Among 9 crystals that contain zirconium, one is sought with a volume per atom of 12.5 Å³, within 0.3 Å³. Since each volume per atom must be calculated with PBEsol in VASP, the candidates are taken one by one. The table below lists the candidates together with their mean atomic mass, which is already known.

```
candidate,structure,mean atomic mass (u)
Zr3Cu4Ge2,P-62m,75
ZrNi6Si3Ge3,P-6m2,57
ZrNbPd2Si4,Pm,64
ZrTi2Ta2N5,R3m,62
ZrPt,Cmcm,143
ZrSi,CsCl type,60
ZrTiMoN3,P3m1,46
Ba2ZrSnO6,I4/m,58
Zr3N2,R-3c,60
```

Since earlier results for crystals that contain zirconium show that a higher mean atomic mass mostly comes with a larger volume per atom, the candidates are chosen with this in mind.

1. Starting with Ba2ZrSnO6, the volume per atom is found to be 14.3 Å³.
2. The result exceeds the target. The next candidate therefore has a lower mean atomic mass: ZrTiMoN3 (46 u), which gives 10.3 Å³.
3. A linear estimate from the last two results suggests a mean atomic mass of about 53 u. The closest remaining candidate is ZrNi6Si3Ge3, at 57 u, which yields 12.6 Å³.

This crystal is therefore the one that was sought, and the search ends here.